### Identifying a crystal with the target effective electron mass among crystals of four elements

To find an effective electron mass of 0.875 mₑ within 0.050 mₑ among 10 crystals of four elements, candidates are calculated one at a time with optB88-vdW in SIESTA 5.4.2. All crystal structures were relaxed beforehand with r2SCAN.

The minimum direct gap of each candidate, known from earlier calculations, is listed below.

```
candidate           minimum direct gap (eV)
Ba2SrTi3O9 (Cm)                         2.4
SrTiAl2O6 (R32)                         1.9
YScInN3 (C2/m)                          1.1
BaCaTi2O6 (Fm-3m)                       1.8
Ba2ZrSnO6 (P4/mmm)                      2.4
ZrSnPb2O6 (P4mm)                        2.6
TiSi2GeO8 (P3)                          4.4
Ba3HfTi2O9 (Amm2)                       2.9
YScGaN3 (C2/m)                          1.1
KLaSn2O6 (I-42m)                        1.5
```

Among crystals of four elements, a larger minimum direct gap has mostly gone with a larger effective electron mass in earlier results. The choice is guided by this.

The first candidate, KLaSn2O6, gives 0.306 mₑ. Too low. The next candidate has a larger minimum direct gap: Ba2SrTi3O9, at 2.4 eV, gives 0.816 mₑ. Being too low, the result calls for a larger minimum direct gap. ZrSnPb2O6, with 2.6 eV, gives 0.411 mₑ. The result for ZrSnPb2O6 moved away from the target, against the rule of thumb, so the minimum direct gap is not all that counts. The search continues. A larger minimum direct gap should raise the result, so Ba3HfTi2O9 (2.9 eV) is calculated next, giving 0.854 mₑ. It is thus the crystal sought, identified after four runs.